Calculations with SevenNet-0 in SevenNet 0.13.0 are made for one candidate at a time to find which of 12 crystals of space group P1 has a transverse speed of sound of 1.07 km/s to within 0.10 km/s. The mean nearest-neighbour distance of each candidate is known from earlier calculations and is listed below.

| candidate | mean nearest-neighbour distance (Å) |
|---|---|
| MgSiGeSnN4 | 1.91 |
| Al5In3O12 | 1.93 |
| Ge3Se4O2 | 2.07 |
| Mg4Si2GeSnN8 | 1.88 |
| CaCuAuSn2 | 2.78 |
| Ga2CuAgTe3Se | 2.55 |
| Sc2GaInO6 | 2.00 |
| K2Li8TaNbO10 | 2.02 |
| Li2Al2Si3GeO12 | 1.71 |
| Na8TiSiO8 | 2.01 |
| Na8GeSnO6 | 2.15 |
| SiGeSn2O8 | 1.77 |

For crystals of space group P1, earlier results link a larger mean nearest-neighbour distance to a mostly lower transverse speed of sound. The next candidate is chosen on that basis.

First candidate: Li2Al2Si3GeO12. Calculated transverse speed of sound: 4.40 km/s. The result is too high. Ga2CuAgTe3Se, with a larger mean nearest-neighbour distance (2.55 Å), follows and gives 1.52 km/s. Fitting a straight line to the last two results gives a mean nearest-neighbour distance near 2.68 Å. CaCuAuSn2, with 2.78 Å, is closest among those left and returns 1.09 km/s. That matches the target of 1.07 km/s, so this crystal is the one sought. The search is complete after three runs.